Here the share of Te replaced by S is varied until the lattice parameter a of HgTe (zinc blende) lies within 0.03 Å of 6.23 Å. Every run uses PBEsol and the program VASP. The calculations can be carried out only at the following settings: 0, 25, 50, 75 and 100 %.

We begin at 0 % and obtain 6.52 Å.
The opening run, at an extreme setting, gave too high a value. That leaves settings on a single side. Next is 50 %, with a result of 6.21 Å.
This lies within the tolerance, so we are finished after two runs.
By interpolation between the runs made, the value would equal 6.23 Å at roughly 46.8 %.